For ZrSnSe4 (Cmmm), the lattice parameter c should reach 3.8908 Å, within 0.0040 Å. The pressure needed is found with r2SCAN in VASP. Calculations are available only at 0, 1.5, 3, 4.5 and 6 GPa.

At 4.5 GPa, the first run gives 3.8814 Å.

The value so far is too low. Since pressure usually shortens the lattice parameters, the next setting is 1.5 GPa, which gives 3.9217 Å.

The target lies between the results at 1.5 GPa and 4.5 GPa, so the next run is at 3 GPa, between them. It gives 3.9013 Å.

The search ends without a match. Settings 3 GPa and 4.5 GPa are neighbours whose results enclose 3.8908 Å, yet both miss the tolerance. The best available is 4.5 GPa (3.8814 Å), and interpolating between the two gives about 3.8 GPa.